Matching a desired mean nearest-neighbour distance within crystals that contain phosphorus

Which of 14 crystals that contain phosphorus has a mean nearest-neighbour distance of 2.6038 Å, within 0.0300 Å? To answer this, the mean nearest-neighbour distance is calculated candidate by candidate at the PBEsol level using SIESTA 5.4.2.

The candidates and their known values of the mean atomic mass are given in the following table.

| candidate | mean atomic mass (u) |
|---|---|
| In3AsP2 (Pmm2) | 80.22 |
| Al4SbAs2P (Cm) | 51.31 |
| KSnP (P6_3mc) | 62.93 |
| Mg2MoP2F (P-6m2) | 37.58 |
| BaZrPI (R3m) | 96.61 |
| InP (wurtzite) | 72.90 |
| Li4MgP2 (R-3m) | 16.29 |
| Al2PN (R3m) | 24.74 |
| AlGa2InP4 (Pm) | 50.64 |
| In3SbP2 (C222_1) | 88.03 |
| AlIn6As2P5 (R3m) | 72.90 |
| In3BP4 (P-43m) | 59.90 |
| Al3CuP2Se2 (P-4m2) | 45.55 |
| Al2In2As3P (Pmm2) | 67.42 |

Among crystals that contain phosphorus, previous calculations show that a higher mean atomic mass generally accompanies a larger mean nearest-neighbour distance. The selection is informed by this correlation.

The search starts with AlIn6As2P5, yielding 2.5434 Å. With the value too low, a higher mean atomic mass is sought, and In3AsP2 (80.22 u) is selected. It returns 2.5781 Å. This crystal therefore meets the criterion of 2.6038 Å, and the search concludes after two runs.